Using UPET with PET-MAD-S 1.6, we searched for the biaxial strain in the (0001) plane that brought the density of NaSrP (P-62m) to 3.147 g/cm³, within a tolerance of 0.005 g/cm³. Only the settings -1, -0.5, 0, +0.5 and +1 % were available for the calculations.

The search began at 0 %, which gave 3.099 g/cm³.

The value obtained so far was too low. Since stretching a crystal usually lowers its density, the search moved to -1 %, which gave 3.147 g/cm³. With this value within the tolerance, the search ended.